This entry searches 12 crystals that contain calcium for one whose volume per atom is 21.28 Å³ to within 0.50 Å³. Candidates are calculated one after another with PET-OMAD-S+D3(BJ), using UPET. The following table lists the candidates with the mean atomic mass of each, taken as known.

| candidate | mean atomic mass (u) |
|---|---|
| CaTiO3 (R-3) | 27.2 |
| Ca3Ag3AsP2 (P-62m) | 64.5 |
| Ca3Ag3Sb2As (P-62m) | 84.7 |
| CaMoO4 (I4_1/a) | 33.3 |
| CaTa2O6 (P4_2/mnm) | 55.3 |
| CaTiO3 (cubic perovskite) | 27.2 |
| CaGa4O7 (C2/c) | 35.9 |
| Ca2ZrTiO6 (P4/mmm) | 31.5 |
| CaTiO3 (I4/mcm) | 27.2 |
| Ca3PCl3 (Pm-3m) | 36.8 |
| CaCl2 (fluorite) | 37.0 |
| CaS (rock salt) | 36.1 |

The choice is guided by earlier results for crystals that contain calcium, in which the mean atomic mass and the volume per atom mostly rise together.

Starting with CaGa4O7, the calculation gives 13.30 Å³. That is too low, so a crystal with a higher mean atomic mass is chosen next: Ca3Ag3AsP2, whose mean atomic mass is 64.5 u. It gives 18.67 Å³. A linear estimate through the previous two points places the target at a mean atomic mass near 78.4 u. Of the untried candidates, Ca3Ag3Sb2As with 84.7 u lies closest and comes out at 21.60 Å³. This result lies within the tolerance, and the crystal is the one sought.